Task: determine the share of Ti replaced by Hf for which the refractive index of TiO2 (I4_1/amd) equals 2.031 to within 0.030, using PBEsol calculations in VASP 6.6.1. Calculations can only be run at the following settings: 0, 25, 50, 75 and 100 %.

The first run, at 25 %, gives 2.447.
This is too high, and one run does not show which way to go, so a second run is made at 75 %. It gives 2.166.
A linear estimate from the last two runs puts the target near 99 %. We take the closest setting, 100 %, and obtain 2.035.
That is close enough to the target, so we stop here.